This search covers 9 crystals of space group Pmmm that contain boron. The target is a Debye temperature of 778.7 K, within 20.0 K. We run PBEsol in Quantum ESPRESSO 7.5 for one candidate at a time. The table below lists the known mean atomic mass of each candidate.

```
candidate	mean atomic mass (u)
HfNbB4	52
ScHfB4	44
YScB4	30
HfTaB4	67
MgTiB4	19
YZrB4	37
HfAlB4	41
HfTiB4	45
MgScB4	19
```

Earlier results for crystals of space group Pmmm that contain boron show a pattern. Those with a higher mean atomic mass mostly have a lower Debye temperature. This guides our choice. The search begins with YZrB4, which gives 876.3 K. The value is above the target. So the next crystal should have a higher mean atomic mass. HfTiB4 has 45 u, and it gives 876.0 K. Too high. We move to a higher mean atomic mass and choose HfNbB4, whose mean atomic mass is 52 u. The result is 789.0 K. This is the crystal we were looking for.